Finding the volume per atom that gives In (fcc) a wanted pressure

Using revPBE in VASP, we calculate the pressure of In (fcc) at several values of the volume per atom until it reaches −2.1 GPa, within 0.3 GPa. Calculations are available only at 24.991, 26.127, 28.398, 29.535, 30.67 and 31.806 Å³, so the answer has to be chosen from among these settings.

A first calculation at 31.806 Å³ yields −2.7 GPa.

We know that a smaller volume means a higher pressure. With the value so far too low, this tells us to continue with 30.67 Å³, and that run yields −2.0 GPa. The search is finished after two runs, since −2.0 GPa at 30.67 Å³ meets the target of −2.1 GPa.